Calculations with r2SCAN in the unnamed plane-wave code were run one candidate at a time to find which of 11 crystals of the WC type had a Debye temperature of 350.3 K, within 20.0 K. Before the search began, we collected the mean nearest-neighbour distance of each candidate from earlier calculations, as shown in the table.

```
candidate,mean nearest-neighbour distance (Å)
WC,2.20
VN,2.05
WN,2.19
MoC,2.19
MoN,2.18
TaN,2.23
AuRu,2.77
WP,2.46
NbN,2.23
CuIr,2.64
AlAg,2.78
```

Previous results for crystals of the WC type pointed to a lower Debye temperature in those with a larger mean nearest-neighbour distance, and this served as the guide for the search. First, WC was calculated, giving a Debye temperature of 656.6 K. Because the last result was too high, WP, with a larger mean nearest-neighbour distance of 2.46 Å, was calculated next and gave 483.5 K. From the last two results, a linear estimate pointed to a mean nearest-neighbour distance of about 2.66 Å. Among the remaining candidates, CuIr was closest, with 2.64 Å, and its result was 337.6 K. This was the crystal we had been looking for, and the search ended there.